Which of these 13 crystals of space group R3m has a minimum direct gap of 3.03 eV, to within 0.10 eV? To find out, we calculate the minimum direct gap for one candidate at a time, using PBE in GPAW. The following table gives one value per candidate: its formation energy, as found in earlier calculations.

\begin{tabular}{lr}
\hline
candidate & formation energy (eV/atom) \\
\hline
KAgIBr & -1.0012 \\
SiC3 & 0.4371 \\
SrZrHfSnO6 & -2.8694 \\
Ca3SiO5 & -2.9514 \\
InBN2 & 0.2088 \\
LiAgIBr & -0.8775 \\
HfSnPb2O6 & -1.9473 \\
AlGa3AsP3 & -0.4391 \\
NaBiTeSe & -0.6340 \\
Tl3BiSe3 & -0.3493 \\
HgPbTeSe & -0.2624 \\
NaAgIBr & -0.9150 \\
AlInP2 & -0.4193 \\
\hline
\end{tabular}

Let us use what is already known about crystals of space group R3m. For these crystals, earlier results show that a higher formation energy mostly comes with a smaller minimum direct gap, and this helps us decide which candidate to try.

We begin the search with NaBiTeSe. The result is 1.33 eV. Too low, so next comes SrZrHfSnO6 with a lower formation energy of −2.8694 eV/atom, giving 3.43 eV. The result is above the target. Moving to a higher formation energy leads to HfSnPb2O6, whose formation energy is −1.9473 eV/atom. The calculation gives 3.01 eV. This lies close enough to 3.03 eV, so the search ends with this crystal after three runs.